The task is to pick, from 12 crystals that contain zinc, a crystal with a band gap of 0.59 eV within 0.10 eV. We calculate the band gap with HSE06 in VASP 6.6.1, one candidate at a time. The geometries used here come from an earlier relaxation with r2SCAN.

Below we list the mean atomic mass of all candidates, which is already known.

\begin{tabular}{lrr}
\hline
candidate & structure & mean atomic mass (u) \\
\hline
ZnHg2Te3 & Imm2 & 141.56 \\
Li2ZnSiS4 & Pmn2\_1 & 29.45 \\
VZn2N3 & Cmc2\_1 & 37.29 \\
MgZn3Se4 & P3m1 & 67.04 \\
MgZn3O4 & Cm & 35.56 \\
Zn2Cd2TeS3 & R3m & 72.42 \\
Mg2ZnCdTe4 & P3m1 & 92.10 \\
MgZn3O4 & R-3m & 35.56 \\
Zn2BeSeS2 & P3m1 & 47.14 \\
ZnCd4Se5 & I-4m2 & 90.99 \\
ZnBeSe2 & P-4m2 & 58.08 \\
MgZn2Te3 & Cmc2\_1 & 89.64 \\
\hline
\end{tabular}

Earlier results for crystals that contain zinc show that those with a higher mean atomic mass mostly have a smaller band gap. This guides the choice of the next candidate.

The first candidate is MgZn3O4 (Cm), and its band gap comes out as 3.14 eV. The result is too high. Following the rule of thumb, we pick Mg2ZnCdTe4, which has a higher mean atomic mass of 92.10 u, and obtain 2.04 eV. The value lies above the target, so the next candidate should have a higher mean atomic mass. We choose ZnHg2Te3 (141.56 u) and obtain 0.50 eV. That settles the search: this crystal is the one that was looked for.